Finding the biaxial strain in the plane normal to [001] that gives AlN (zinc blende) its target volume per atom

We want the biaxial strain in the plane normal to [001] at which the volume per atom of AlN (zinc blende) comes to 10.42 Å³, give or take 0.01 Å³. Calculations with r2SCAN in the unnamed plane-wave code should tell us. The settings available for runs are -2.5, -2, -1.5, -1, -0.5 and 0 %, and only those.

At -0.5 %, the first result is 10.38 Å³.

So far the result is too low. We know that stretching a crystal usually gives it more volume, so that points to 0 % as the next setting. It gives 10.43 Å³.

Done. At 0 % the result is 10.43 Å³, close enough to 10.42 Å³, and it took two runs.

Interpolated between runs, the setting for exactly 10.42 Å³ comes to about -0.100 %.